### Finding the biaxial strain in the (001) plane at which KTaO3 (cubic perovskite) reaches a set band gap

Problem: at which biaxial strain in the (001) plane does the band gap of KTaO3 (cubic perovskite) reach 2.707 eV, within 0.010 eV? Calculations with LAK in VASP answer this. At settings other than -2, -1, 0, +1 and +2 %, no runs are possible.

The first run, at 0 %, gives 2.795 eV. Since the value is too high and a single run gives no direction, a second run follows at +2 %, with 2.621 eV.

By a linear estimate from the last two runs, the target lies near +1.0 %. The closest setting available, +1 %, gives 2.710 eV. Since this lies within the tolerance of the target value, no further runs are needed.